ZrTiTa2Si4 (Pmmm): setting the lattice parameter b by pressure

At what pressure does the lattice parameter b of ZrTiTa2Si4 (Pmmm) reach 4.645 Å, within 0.005 Å? Calculations with PET-OMat-S in UPET answer this. For this search, the available settings are 0, 1.5, 3, 4.5 and 6 GPa. Values in between cannot be calculated.

The search begins at 4.5 GPa, with a result of 4.597 Å. Here the result is too low. It is known that pressure usually shortens the lattice parameters. Following this, we try 3 GPa. It yields 4.620 Å. By a straight line through the last two points, the target lies at about 1.4 GPa. The run at 1.5 GPa, the nearest setting, gives 4.644 Å. This is within the tolerance. The search ends.